The task: find the thickness of a film with (010) faces that gives TiNbAl6 (C2/m) a density of states near the Fermi level of 0.79 states/eV per atom, within 0.02 states/eV per atom. We calculate with PBEsol in VASP. We can run the calculation only at 3.8, 5.7, 7.6 and 9.5 Å.

The search starts at 3.8 Å, with a result of 0.95 states/eV per atom.

The first run used a setting at one end of the range and gave a value that is too high. Only settings on one side remain. The next run therefore uses 5.7 Å, which gives 0.79 states/eV per atom.

This meets the target of 0.79 states/eV per atom. The search ends.